Target: a density of states near the Fermi level of 0.429 states/eV per atom within 0.008 states/eV per atom, among 10 films that contain lithium. Each candidate is calculated in turn with PBEsol in the unnamed plane-wave code.

The mean nearest-neighbour distance of each candidate is known from earlier calculations:

| candidate | crystal structure | film | mean nearest-neighbour distance (Å) |
|---|---|---|---|
| Li4VFeO4F2(100) | – | 9 Å, Fe at the surface | 1.913 |
| Li2Mg4CoAu(11-20) | R-3m | 9.0 Å | 2.663 |
| Li4Cd2AgAu(110) | – | 9 Å, Au at the surface | 2.717 |
| LiTi2O4(010) | Imm2 | 8.0 Å | 1.901 |
| LiNb2O5(010) | Pmmn | 18.2 Å | 1.913 |
| LiPb(110) | – | 10 Å, Pb at the surface | 2.975 |
| LiGaAu(110) | half-Heusler | 14.9 Å | 2.553 |
| LiFeO2(11-20) | R-3m | 8.4 Å | 1.909 |
| Li3ZnGa2(010) | – | 9 Å, Zn at the surface | 2.624 |
| Li4VNiO4F2(100) | – | 9 Å, Ni at the surface | 1.816 |

The choice is guided by earlier results for films that contain lithium: where the mean nearest-neighbour distance is larger, the density of states near the Fermi level is mostly higher as well. For LiTi2O4(010), the first candidate, the density of states near the Fermi level is 0.306 states/eV per atom. To bring the value up, LiGaAu(110) with a larger mean nearest-neighbour distance (2.553 Å) is calculated next: 0.425 states/eV per atom. With the result inside the tolerance of the target, this crystal is the one sought. The search took two runs.